## Locating the biaxial strain in the (001) plane that gives MgZn2CdO4 (Pm) a chosen density

Calculations with SevenNet-l3i5, run in SevenNet 0.13.0, are used to find the biaxial strain in the (001) plane at which MgZn2CdO4 (Pm) has a density of 5.044 g/cm³ to within 0.007 g/cm³. The choice of setting is confined to -1.6, -0.8, 0, +0.8 and +1.6 %.

At 0 %, the first result is 5.120 g/cm³.
The value so far is too high. Since stretching a crystal usually lowers its density, the next setting is +0.8 %, which gives 5.083 g/cm³.
From the last two runs, a linear estimate places the target at roughly +1.64 %. The run at +1.6 %, the nearest setting, yields 5.048 g/cm³.
The result is close enough to the target, and no further runs are needed.